Finding a target band gap among films with (010) faces

Among 13 films with (010) faces, I searched for one with a band gap within 0.060 eV of 1.386 eV, calculating the candidates one at a time with PBEsol in VASP. I start from the mean nearest-neighbour distances obtained in earlier calculations, which the table below gives for each candidate.

```
candidate        crystal structure    film  mean nearest-neighbour distance (Å)
PtIr3(010)                    Pmmn   7.7 Å                                2.652
HfTiSi2(010)                Pmc2_1  15.3 Å                                2.502
CrSb2(010)                    Pnnm  16.9 Å                                2.672
Ga3InSbAs3(010)                 Cm   4.2 Å                                2.459
Al2InSb3(010)                 Imm2  20.0 Å                                2.688
Al3CoNi(010)                  Imm2   5.5 Å                                2.409
Ti2TaMo3(010)                 Cmmm   9.2 Å                                2.667
ZrTiS4(010)                 P2_1/m   3.7 Å                                2.313
Al5SbAs2P2(010)               Imm2   4.0 Å                                2.379
Ga2InP3(010)                  Imm2  17.7 Å                                2.372
RuSb2(010)                    Pnnm  13.3 Å                                2.585
GaAl3N4(010)                    Cm   7.8 Å                                1.850
Au2S3(010)                    Fdd2  10.6 Å                                2.322
```

For films with (010) faces, earlier results indicate that a larger mean nearest-neighbour distance mostly goes with a smaller value of band gap, and I chose the candidates with this in mind. I started with Al5SbAs2P2(010), which gives 1.217 eV. That is too low, so I turned next to a crystal with a smaller mean nearest-neighbour distance: Au2S3(010), whose mean nearest-neighbour distance is 2.322 Å. It gives 0.327 eV. Here the result for Au2S3(010) went against the rule of thumb, away from the target. Since the mean nearest-neighbour distance does not settle it, the search continues. Since the result is too low, the next candidate has a smaller mean nearest-neighbour distance. I chose GaAl3N4(010) (1.850 Å), which gives 2.453 eV. That is too high, so I turned next to a crystal with a larger mean nearest-neighbour distance: ZrTiS4(010), whose mean nearest-neighbour distance is 2.313 Å. It gives 1.363 eV. The candidate ZrTiS4(010) gives 1.363 eV and meets the target of 1.386 eV, after four runs.